This search looks for the biaxial strain in the (0001) plane that brings the strain normal to the plane of Cd2AgAuBi2 (R3m) to 1.32 %, with a tolerance of 0.10 %, using PBE calculations run in VASP 6.6.1. Only the settings -1, -0.5, +0.5 and +1 % were available for the runs.

A first calculation at -0.5 % gives a value of 0.68 %. Because a crystal that is stretched in a plane usually gets thinner across it, a result that is too low tells us which side of the range to try next. We therefore choose -1 % and obtain 1.38 %. Since this matches the target of 1.32 % within the tolerance, no further runs are needed.